Using PET-OMat-S in UPET, candidates among 11 crystals of space group R-3m are calculated one by one until one has a mean nearest-neighbour distance within 0.030 Å of 2.123 Å.

Known in advance is the mean atomic mass of every candidate:

```
candidate    mean atomic mass (u)
Zn4CdCoAu2                 103.35
ErTlSe2                    132.40
FeNiO2                      36.63
Zr3TaC4                     62.83
La2CdAu4Ge                 156.34
Rb4Au7Sn2                  150.62
AuIrS2                     113.33
HgSbSe2                    120.07
MnFe2Ni12Pd                 61.09
BaMnO2                      56.07
NaDyS2                      62.40
```

For crystals of space group R-3m, earlier results suggest that a higher mean atomic mass mostly comes with a larger mean nearest-neighbour distance. The candidates are picked with this in mind. The search begins with ErTlSe2, which gives 2.984 Å. Above the target: a lower mean atomic mass is needed, and BaMnO2, at 56.07 u, gives 2.457 Å. Since the value is too high, the search moves to a lower mean atomic mass. The choice is FeNiO2 (36.63 u), which gives 2.140 Å. This is the crystal that was looked for, so the search ends here.